To find the biaxial strain in the (001) plane at which the minimum direct gap of AlGa5As6 (Cm) comes to 0.21 eV (within 0.01 eV), I ran PBE calculations in VASP. Keep in mind that calculations could only be done for -1.5, -0.75, 0 and +0.75 %.

A first run at 0 % yields 0.33 eV.

Since the value is too high and a single point gives no direction, I tried +0.75 % next, which gives 0.21 eV. That matches 0.21 eV within tolerance, so the search is done.